The aim is to find the share of S replaced by Te at which PbS (rock salt) has a bulk modulus of 53.0 GPa to within 0.7 GPa. Each run is a PBE calculation in VASP. Calculations are available only at 0, 25, 50, 75 and 100 %.

We start at 75 % and obtain 40.7 GPa.

The value is below the target. To see the direction of change, the next run is at 25 %, which gives 47.4 GPa.

The direction is right, so the search continues further, to 0 %, and obtains 53.3 GPa.

With the result this close to 53.0 GPa, within the tolerance, no further runs are needed. The search took three runs.

The interpolated setting for exactly 53.0 GPa is about 1.3 %.